## Selecting a crystal with a target Debye temperature from crystals that contain aluminium

To identify a crystal with a Debye temperature of 354.3 K (tolerance 7.0 K) among 8 crystals that contain aluminium, GFN1-xTB calculations were run in tblite 0.8.0 for one candidate at a time.

The search was guided by the known mean atomic mass of each candidate, given in the table below.

\begin{tabular}{lrr}
\hline
candidate & structure & mean atomic mass (u) \\
\hline
Al4GaP5 & R3m & 33.3 \\
Al6P5N & C222 & 27.6 \\
AlB3P2N2 & Cm & 18.7 \\
Al5InAs5P & Cm & 54.6 \\
Al3Ga2As4P & Imm2 & 55.1 \\
Al2Ga4As3P3 & P3m1 & 54.2 \\
AlInP2 & I-42d & 50.9 \\
Al4GaInP6 & C222 & 39.9 \\
\hline
\end{tabular}

The choice was guided by earlier results for crystals that contain aluminium, in which a higher mean atomic mass mostly went with a lower Debye temperature. For Al6P5N, the first crystal calculated, the result was 486.9 K. The value was above the target. A crystal with a higher mean atomic mass, Al4GaInP6 at 39.9 u, was calculated next and yielded 403.0 K. The straight line through the previous two results reached the target at a mean atomic mass of about 47.0 u. Among those left, AlInP2 was nearest, at 50.9 u, and its result was 340.1 K. No further candidate was calculated. Taken together, the results and the search rule indicated mean atomic mass between 39.9 u and 50.9 u for the wanted crystal, yet no untried candidate had a value there. Of all the results, that of AlInP2 came closest, with 340.1 K.